# Screening crystals of space group I-4m2 by band gap

Which of these 10 crystals of space group I-4m2 reaches a band gap of 2.17 eV, within 0.10 eV? We find out by running PBEsol in FLEUR on one candidate after another. Before these calculations, the crystal structures were relaxed with a different method, PBE. The mean atomic mass is already known for every candidate, as listed below.

```
candidate   mean atomic mass (u)
Al3As2P                     43.6
Ga2InBi3                   146.9
ZrHfTiSiO8                  39.5
GaIn2Sn3                   109.2
LaFePtSi2                   89.2
ZrTiO4                      33.8
Hf2TiSiO8                   46.7
Cd2PbSe2S                  103.7
HfTiO4                      48.4
ScTaO4                      48.3
```

Among crystals of space group I-4m2, a higher mean atomic mass mostly goes with a smaller band gap, according to earlier results. That helps us pick the next candidate.

We begin with Ga2InBi3, which gives 0.00 eV. The value is too low. Going to a lower mean atomic mass, the next candidate is LaFePtSi2 at 89.2 u, giving 0.00 eV. That is too low, so next we take a crystal with a lower mean atomic mass: ZrTiO4, whose mean atomic mass is 33.8 u. It gives 2.18 eV. This is the crystal we were looking for, found after three runs.